**Which biaxial strain in the (001) plane brings the density of CoNi4Si10 (I4/m) to a set value?**

Which biaxial strain in the (001) plane gives CoNi4Si10 (I4/m) a density of 4.937 g/cm³, to within 0.008 g/cm³? Runs with r2SCAN in VASP 6.6.1 settle the question. Only the settings -2, -1, 0, +1 and +2 % are available for runs.

Run one uses 0 % and returns 4.984 g/cm³.
So far the result is too high. We know that stretching a crystal usually lowers its density. This tells us which side to search, and the next run uses +2 %, which gives 4.901 g/cm³.
A straight line through the last two runs reaches the target at about +1.1 %. The nearest available setting is +1 %, which gives 4.942 g/cm³.
That meets the target within the tolerance. The search ends here, after three runs.

The following table gathers the runs described above, in the order in which they ran.

```
strain (%)  density (g/cm³)
0                     4.984
2                     4.901
1                     4.942
```